At which share of Al replaced by Ga does the maximum zone-centre vibration frequency of LiAlO2 (P3m1) reach 841 cm⁻¹, within 2 cm⁻¹? Calculations with PBE in VASP answer this. We are restricted to the settings 0, 33.3, 66.7 and 100 %, since these are the only ones for which calculations can be run.

Starting at 0 %, we find 857 cm⁻¹. A value that is too high at the very edge of the range leaves only one side to search. Of the settings on that side, 66.7 % comes next. It gives 834 cm⁻¹. A straight line through the last two runs reaches the target at about 46 %. The nearest setting available is 33.3 %, which gives 845 cm⁻¹. Here the search finds no suitable setting. The target of 841 cm⁻¹ falls between the results for 33.3 % and 66.7 %, yet both miss it by more than the tolerance. The best available choice is 33.3 %, with 845 cm⁻¹. Linear interpolation between the two results suggests the target would be met at about 45 %.

The following table summarizes the runs just described, listed in the order in which they were made.

\begin{tabular}{lr}
\hline
share replaced (\%) & max. vibration at Γ (cm⁻¹) \\
\hline
0 & 857 \\
66.7 & 834 \\
33.3 & 845 \\
\hline
\end{tabular}